**Adjusting the share of Zr replaced by V to give ZrC (rock salt) a chosen density**

The aim is a density of 6.709 g/cm³ for ZrC (rock salt), within 0.040 g/cm³, by changing the share of Zr replaced by V. Each setting was calculated with PBEsol, using VASP 6.6.1. Keep in mind that we can only run the calculations at 0, 33.3, 66.7 and 100 %, so the answer has to be one of those settings.

A first run at 100 % gives 5.982 g/cm³. Starting at an extreme setting has a useful consequence here: the value was too low, so every remaining candidate lies on the same side. The next run used 66.7 % and returned 6.292 g/cm³. A linear estimate from the last two runs suggests 22 %. I ran the nearest available setting, 33.3 %, and got 6.525 g/cm³. The last two points, joined by a straight line, hit the target at about 7 %. The nearest setting to that is 0 %, which comes out at 6.726 g/cm³. That is close enough to 6.709 g/cm³, so no further runs were needed.

For reference, here is every run in the order it was done.

| share replaced (%) | density (g/cm³) |
|---|---|
| 100 | 5.982 |
| 66.7 | 6.292 |
| 33.3 | 6.525 |
| 0 | 6.726 |